At what biaxial strain in the (001) plane does the minimum direct gap of Al2PbS4 (Cccm) come to 2.391 eV, give or take 0.007 eV? This search answers the question with LDA calculations run in CP2K 2026.2. The structures were not relaxed with the method used for these calculations. They come from an earlier relaxation with PBEsol. Runs are available at -2, -1, 0, +1 and +2 % and at no other settings.

We begin at -1 % and obtain 2.448 eV. Since the result is above the target and one run gives no direction, we add a run at +1 %, which yields 2.379 eV. We next run at 0 %, which lies between -1 % and +1 %, since the target falls between their results. The outcome is 2.413 eV. The target of 2.391 eV is bracketed by the results of the adjacent settings 0 % and +1 %, and neither result lies within the tolerance. This ends the search without a match. The best available is +1 %, with 2.379 eV, while a straight line between the two results gives about +0.6 % as the setting that would reach the target.